The question is which of 8 films with (110) faces has an ionisation energy of 4.81 eV. A tolerance of 0.07 eV is allowed. Each candidate is calculated one at a time with PBE in SIESTA.

The band gap of every candidate is known from earlier calculations. It is shown below.

| candidate | crystal structure | film | band gap (eV) |
|---|---|---|---|
| GaAs(110) | zinc blende | 10.2 Å | 0.937 |
| Pb2TeS(110) | P4/mmm | 12.6 Å | 0.714 |
| HfSiO4(110) | F-43m | 11.7 Å | 0.992 |
| GeSn(110) | zinc blende | 6.6 Å, H-capped | 1.001 |
| Nb2O5(110) | C2/m | 11.0 Å | 2.169 |
| Cs2SnI4Br2(110) | Imm2 | 13.7 Å | 0.658 |
| AgGaS2(110) | I-42d | 4.1 Å | 2.613 |
| HfTiO4(110) | I4_1/amd | 9.6 Å | 3.103 |

For films with (110) faces, band gaps and ionisation energies mostly rise together in earlier results. So a larger band gap points to a higher ionisation energy. The choice follows this rule.

HfTiO4(110) is calculated first. Its ionisation energy is 7.27 eV. The result lies above the target. So we move to a smaller band gap. Pb2TeS(110), with 0.714 eV, gives 4.56 eV. Draw a straight line through the last two points. It meets the target near a band gap of 0.934 eV. GaAs(110) is closest, at 0.937 eV, and yields 4.83 eV. This crystal is the one we were looking for. The search ends.